Here the pressure serves as the setting to be tuned. The goal is a volume per atom of 9.932 Å³ for ZrRu3N4 (Cmmm), within 0.020 Å³, as calculated with PBEsol in VASP 6.6.1. Each calculation must use one of the settings 0, 3, 6 and 12 GPa. Settings outside this list are not available.

The search begins at 0 GPa, which gives 10.021 Å³. The last result was too high. The correction follows from the fact that pressure lowers the volume per atom. The next run was made at 3 GPa. This gave 9.930 Å³. The run at 3 GPa gives 9.930 Å³, which meets the target. In total, two runs were needed.